### Selecting a crystal with a target effective electron mass from crystals of space group C2/m

Among 11 crystals of space group C2/m, the aim was to find one with an effective electron mass of 0.361 mₑ within 0.010 mₑ. The effective electron mass was calculated for one candidate at a time with PBEsol in Quantum ESPRESSO 7.5.

The table below gives the minimum direct gap for each candidate, as obtained in previous calculations.

| candidate | minimum direct gap (eV) |
|---|---|
| YAl2InN4 | 2.0 |
| TlCu7O4 | 0.4 |
| Cd2As2O7 | 2.0 |
| Y4SiO8 | 3.6 |
| NaN3 | 4.3 |
| Ba2Bi2Se3O2 | 1.3 |
| Pb2OF5 | 1.5 |
| Rb2CaHfSe4 | 1.0 |
| Hf2Ge3O10 | 1.6 |
| MgZn6O7 | 1.2 |
| Mg2Ge3O8 | 3.6 |

Earlier results for crystals of space group C2/m had shown a tendency for those with a larger minimum direct gap to have a larger effective electron mass as well, and the search made use of this.

Starting with Y4SiO8, we obtained 0.562 mₑ.

Since the value exceeded the target, the next candidate had a smaller minimum direct gap. This was YAl2InN4 (2.0 eV), which gave 0.497 mₑ.

As the last result was too high, the search moved to a smaller minimum direct gap and took Ba2Bi2Se3O2 (1.3 eV), giving 0.334 mₑ.

From the last two results, a straight line indicated a minimum direct gap of about 1.4 eV. Of the crystals not yet calculated, Pb2OF5 (1.5 eV) was closest and gave 0.463 mₑ.

No further candidate was calculated. Taken together, the results and the search rule indicated minimum direct gap between 1.3 eV and 1.5 eV for the wanted crystal, yet no untried candidate had a value there. Of all the results, that of Ba2Bi2Se3O2 came closest, with 0.334 mₑ.